Screening crystals of two elements by effective electron mass

We search 13 crystals of two elements for an effective electron mass of 0.478 mₑ, allowing 0.030 mₑ. One candidate at a time is calculated with PBE in CP2K 2026.2. Before these calculations, all structures were relaxed with a different method, PBEsol. The band gap of every candidate is already known from earlier calculations. The table lists these values.

```json
[
  {"candidate": "HgP2", "structure": "P4_32_12", "band gap (eV)": 1.2},
  {"candidate": "Al2Se3", "structure": "R-3c", "band gap (eV)": 1.2},
  {"candidate": "GaP", "structure": "wurtzite", "band gap (eV)": 1.4},
  {"candidate": "SnO2", "structure": "P6_3/mmc", "band gap (eV)": 1.7},
  {"candidate": "K2S3", "structure": "Cmc2_1", "band gap (eV)": 1.3},
  {"candidate": "CsO", "structure": "Immm", "band gap (eV)": 1.7},
  {"candidate": "NaBr", "structure": "rock salt", "band gap (eV)": 4.2},
  {"candidate": "GaCl2", "structure": "Pnna", "band gap (eV)": 3.5},
  {"candidate": "Al2S3", "structure": "R-3c", "band gap (eV)": 2.5},
  {"candidate": "Ga2O3", "structure": "Pbcn", "band gap (eV)": 2.4},
  {"candidate": "GaAs", "structure": "wurtzite", "band gap (eV)": 0.4},
  {"candidate": "PbF2", "structure": "Pnma", "band gap (eV)": 4.2},
  {"candidate": "ScN", "structure": "P6_3/mmc", "band gap (eV)": 0.4}
]
```

The choice of candidate rests on a trend from earlier results for crystals of two elements. Those with a larger band gap mostly show a larger effective electron mass.

Starting with PbF2, the effective electron mass comes out as 0.824 mₑ.

The result is too high. With a smaller band gap of 2.4 eV, Ga2O3 is next and gives 0.210 mₑ.

The linear estimate from the last two results places the target near a band gap of 3.2 eV. The closest candidate left is GaCl2 (3.5 eV), which yields 1.018 mₑ.

A straight line through the last two points reaches the target at a band gap near 2.8 eV. Closest among the rest is Al2S3, with 2.5 eV, giving 0.460 mₑ.

That meets the tolerance. The search ends here after four runs.